**Search over shear strain between [001] and [110] for a target mean nearest-neighbour distance in NbFeSb (half-Heusler)**

Search log for NbFeSb (half-Heusler): which shear strain between [001] and [110] gives a mean nearest-neighbour distance of 2.521 Å, with a tolerance of 0.004 Å? Each point is a PBEsol calculation in GPAW. We can run at 0, +2.25, +4.5 and +6.75 %, with nothing in between.

At 0 %, the first calculation returns 2.549 Å.

With the starting run at the edge of the range and its value too high, all remaining candidates lie on one side. Result for +4.5 %: 2.498 Å.

The target should fall at about +2.5 %, going by a straight line through the last two runs. +2.25 % is the nearest available choice and gives 2.523 Å.

Close enough to 2.521 Å. Done after three runs.